### Screening crystals that contain rubidium for a target volume per atom

We search 13 crystals that contain rubidium for a crystal with a volume per atom of 27.072 Å³, accepting deviations up to 0.900 Å³. Each candidate is calculated separately with PET-MAD-S 1.6 in UPET. Already available for every candidate is the mean atomic mass, listed in the following table.

```
candidate,structure,mean atomic mass (u)
CsRbClF,P4/mmm,68.21
Rb3NaH4,Fmm2,35.43
RbNa2S3,Amm2,37.94
CsRb3Ag2Bi2F12,P-4m2,62.55
Rb2AgPO4,P2_1/m,46.72
RbK3Bi8,P-4m2,156.22
RbHgBr3,cubic perovskite,105.15
Rb2Na2PBr,P4mm,54.63
Rb2CdCl4,I4/mmm,60.74
Cs2Rb2PBr,R-3m,91.27
RbMg2TlF6,P4/mmm,45.24
Rb4ZnP2,R-3m,67.03
CsRbInCuCl6,F-43m,60.94
```

Earlier results for crystals that contain rubidium show that those with a higher mean atomic mass mostly also have a larger volume per atom, and this guides the choice of the next candidate.

The search starts with Rb2AgPO4, whose volume per atom is calculated to be 16.614 Å³.

To raise the value toward the target, a crystal with a higher mean atomic mass is chosen next: Cs2Rb2PBr, at 91.27 u, which gives 49.050 Å³.

From the last two results on a straight line, the target lies at about 61.08 u in mean atomic mass. The run on CsRbInCuCl6 (60.94 u) gives 26.235 Å³.

With this value inside the tolerance, the crystal sought has been found, and the search ends after three runs.